Using PBEsol in CP2K 2026.2, we searched for the strain along [0001] under uniaxial stress giving a volume per atom of 23.888 Å³ for ZrTe (WC type), to within 0.008 Å³. The search was limited to the settings for which runs were possible, namely -2.4, -1.2, 0, +1.2 and +2.4 %.

A first run at 0 % gave 23.922 Å³.

Because stretching a crystal usually gives it more volume, and the value so far was too high, we moved to −1.2 %. It gave 23.887 Å³.

That result lay close enough to the target of 23.888 Å³, so no further runs were made.